Which biaxial strain in the (0001) plane brings the band gap of CaLiAlF6 (P-31c) to 7.717 eV, within 0.010 eV? The answer is sought with PBEsol in VASP. Calculations are available only at the following settings: -1.5, -0.75, 0, +0.75 and +1.5 %.

A first calculation at 0 % yields 7.766 eV. The value is above the target, but the direction is not yet known, so we try +1.5 %. This gives 7.656 eV.

A straight line through the last two runs reaches the target at about +0.67 %. The nearest available setting is +0.75 %, which gives 7.713 eV. This lies within the tolerance of the target, so the search ends after three runs.